Using GPAW with PBE, several runs were made to find the thickness of a hydrogen-capped film with (110) faces at which Si2Sn (Imma) has an ionisation energy of 4.83 eV, allowing a difference of 0.05 eV. It should be kept in mind that runs are possible only at 3.9, 5.8, 7.7 and 9.7 Å.

At 7.7 Å, the first calculation gives 4.94 eV. This is higher than the target. To see which direction helps, a second run is made at 5.8 Å, with a result of 5.22 eV. The result is further from the target than before. The next run is therefore at 9.7 Å, on the other side, and gives 4.80 eV. Since this lies within the tolerance, no further runs are needed.